At which strain along [110] under uniaxial stress does the uniaxial stress of AlSb (zinc blende) come to -1.205 GPa, within 0.100 GPa? Calculations with PBE, run in GPAW 26.7.0, are used to answer this. No settings other than -1.6, -0.8, +0.8 and +1.6 % are available for runs.

First, -0.8 % is tried, giving -0.623 GPa. So far the result is too high. It is known that more stretching needs more tensile stress. The next setting was therefore -1.6 %, which gave -1.268 GPa. This is close enough to the target. The search was completed in two runs. Exactly -1.205 GPa would be expected at about -1.522 %, interpolating between runs.